Which of 13 crystals of space group P-1 has a density of 8.615 g/cm³, within 0.300 g/cm³? We calculate the density one candidate at a time with PBE in VASP. Known values of mean atomic mass for all candidates are given below.

```
candidate  mean atomic mass (u)
Zn3Al                      55.8
Mg3Cd2S5                   45.8
MgH2                        8.8
TaAlO3                     51.2
BiSbP2                     98.2
Si3N2                      22.5
TaPbO4                     75.4
ScIn4                     100.8
Nb                         92.9
NaH                        12.0
MgO                        20.2
Rb                         85.5
Ba                        137.3
```

Earlier results show that crystals of space group P-1 with a higher mean atomic mass mostly have a higher density. The selection follows this trend.

1. Zn3Al is tried first, with a density of 5.750 g/cm³.
2. The result falls short of the target. Next is Nb, with a higher mean atomic mass of 92.9 u, which yields 8.580 g/cm³.

This is the crystal sought, found after two runs.